For ThO2 (Pnma), the question is which strain along [010] under uniaxial stress brings the mean nearest-neighbour distance to 2.3317 Å, within 0.0010 Å. This is answered by calculations with PBEsol in the unnamed code. Runs are limited to -2, -1, 0, +1 and +2 %, and no intermediate settings are available.

Starting at 0 %, we obtain 2.3254 Å. The value falls short of the target. Since one run alone does not indicate the direction, we try +2 % next and obtain 2.3134 Å. The last two results define a straight line that meets the target at about -1.0 %. At -1 %, the nearest setting available, the value is 2.3323 Å. The target value is thus reached within the tolerance, and the search ends at this point.